**The ionisation energy of Al2PN (P3m1) as the thickness of a film with (11-20) faces is varied**

The task is to find the thickness of a film with (11-20) faces at which Al2PN (P3m1) has an ionisation energy of 4.975 eV, to within 0.020 eV, using calculations with PBE+D3(BJ) in Quantum ESPRESSO. The structures entering these calculations come from an earlier relaxation with r2SCAN. For this task, the runs have been set up at 5.2, 7, 8.7 and 10.5 Å and at no other settings.

The first calculation, at 7 Å, yields 5.271 eV. Because the result is too high and a single run says nothing about the direction, we add a run at 5.2 Å. The result is 5.359 eV.

The last step went the wrong way, so we try 8.7 Å, on the other side, which gives 5.020 eV. We are closer now, but not yet there, so we continue in the same direction to 10.5 Å and obtain 4.968 eV. This result is within the tolerance, which completes the search.

Taken together, the calculations above make up the following list of runs, given in chronological order.

\begin{tabular}{lr}
\hline
thickness (Å) & ionisation energy (eV) \\
\hline
7 & 5.271 \\
5.2 & 5.359 \\
8.7 & 5.020 \\
10.5 & 4.968 \\
\hline
\end{tabular}